Among 11 crystals of three elements, which has an effective electron mass of 0.18 mₑ, within 0.01 mₑ? We calculate the effective electron mass for one candidate after another with r2SCAN+D3(BJ) in VASP 6.6.1. The geometries used here come from an earlier relaxation with PBEsol. The minimum direct gap of each candidate is known from earlier calculations and is listed below.

<table>
<tr><th>candidate</th><th>structure</th><th>minimum direct gap (eV)</th></tr>
<tr><td>MgSiO3</td><td>C2/m</td><td>5.5</td></tr>
<tr><td>AlIn4Sb5</td><td>R3m</td><td>0.4</td></tr>
<tr><td>CdPbTe2</td><td>P3m1</td><td>1.7</td></tr>
<tr><td>SiGe5N8</td><td>I-4</td><td>2.9</td></tr>
<tr><td>Sn5PbC6</td><td>P3m1</td><td>0.6</td></tr>
<tr><td>Sn2CO6</td><td>C222</td><td>2.3</td></tr>
<tr><td>Ga2In3P5</td><td>R3m</td><td>1.0</td></tr>
<tr><td>CdSnO3</td><td>R32</td><td>1.2</td></tr>
<tr><td>Al5As4P</td><td>R3m</td><td>2.6</td></tr>
<tr><td>Al5Sb4As</td><td>R3m</td><td>0.8</td></tr>
<tr><td>SiGe3O8</td><td>R-3</td><td>2.3</td></tr>
</table>

Earlier results for crystals of three elements show that those with a larger minimum direct gap mostly have a larger effective electron mass. This guides the choice of the next candidate.

1. The first run concerns SiGe3O8 and gives 0.24 mₑ.
2. This result is too high. A crystal with a smaller minimum direct gap is tried next. That is CdPbTe2, with a minimum direct gap of 1.7 eV. It gives 0.32 mₑ.
3. Contrary to the expected trend, CdPbTe2 lies further from the target. The minimum direct gap alone does not decide the outcome, and we proceed. As the last result is too high, we move to AlIn4Sb5, whose minimum direct gap is smaller at 0.4 eV, and obtain 0.03 mₑ.
4. From the last two results, a linear estimate gives a minimum direct gap of roughly 1.1 eV. Among the candidates left, CdSnO3 is nearest with 1.2 eV. The result is 0.18 mₑ.

This crystal is the one sought, and the search ends.